**Matching a prescribed ionisation energy within a set of films that contain oxygen**

I want to find, among 9 films that contain oxygen, one with an ionisation energy of 4.5 eV, within 0.2 eV. I compute the candidates one after another with HISS in the unnamed plane-wave code. All structures used here had first been relaxed with HSE06.

From earlier calculations I already have the band gap for every candidate:

```
candidate         crystal structure    film  band gap (eV)
La2MgHfO6(11-20)                R-3   8.6 Å          5.643
CaMoO4(101)                  I4_1/a   9.5 Å          6.115
BaMoO4(001)                  I4_1/a  12.6 Å          6.354
Sr2SnO4(110)                   Cmce   5.2 Å          4.324
ScVO4(001)                   I4_1/a   7.9 Å          4.754
Ba3ZnN2O(110)                P4/mmm   5.7 Å          1.637
Y2ZnNiO6(11-20)                 R-3   5.4 Å          2.600
SrCa4O5(010)                   C2/m   5.1 Å          3.074
ZrO2(110)                    P2_1/c  10.9 Å          6.037
```

Among films that contain oxygen, a larger band gap has mostly gone with a higher ionisation energy in earlier results. I let this guide my choice.

The first candidate is BaMoO4(001), which gives 8.7 eV. With the result above the target, I go to a smaller band gap and calculate SrCa4O5(010) (3.074 eV). It gives 4.4 eV. That matches the target of 4.5 eV within the tolerance, and I stop after two runs.